**Searching crystals of the CsCl type for a target longitudinal speed of sound**

Among 15 crystals of the CsCl type, which one comes to a longitudinal speed of sound of 3.703 km/s, within 0.200 km/s? To find out, PBE calculations are run in GPAW 26.7.0, one crystal at a time.

Here are the mean nearest-neighbour distances of all candidates, taken from earlier calculations.

```
candidate  mean nearest-neighbour distance (Å)
NiB                                     2.1800
HfRu                                    2.8123
AlRu                                    2.6047
TiCo                                    2.5847
FeRh                                    2.6109
CaTl                                    3.3745
ZrRu                                    2.8280
AlIr                                    2.6136
AlCo                                    2.4744
CsRb                                    5.0980
YCu                                     3.0152
AlRh                                    2.6067
InPd                                    2.8592
YAu                                     3.1208
LiPb                                    3.0847
```

In previous results for crystals of the CsCl type, the longitudinal speed of sound is mostly lower when the mean nearest-neighbour distance is larger. That trend guides which candidate to try.

For AlCo, the first candidate, the result is 7.304 km/s. That is above the target, so the next candidate has a larger mean nearest-neighbour distance: CaTl, at 3.3745 Å. It gives 2.832 km/s. A linear estimate through the last two points gives a mean nearest-neighbour distance of about 3.1992 Å. The remaining crystal closest to that is YAu, at 3.1208 Å. It comes out at 3.581 km/s. That matches the target 3.703 km/s within the tolerance, and the search ends after three runs.